Finding the biaxial strain in the (111) plane at which Ge3N4 (Fd-3m) reached a chosen minimum direct gap

The question was at which biaxial strain in the (111) plane Ge3N4 (Fd-3m) would have a minimum direct gap of 1.73 eV, to within 0.02 eV. Calculations with LDA in GPAW were used to answer it. Calculations could be done only for the settings -1, 0, +1 and +2 %, and no values between or beyond these were available.

The search began at 0 %, with a result of 2.15 eV. The value was above the target. Since one run could not show the direction, a second run was made at +2 %, which gave 1.72 eV. This result was close enough to the target of 1.73 eV, and the search was stopped after two runs.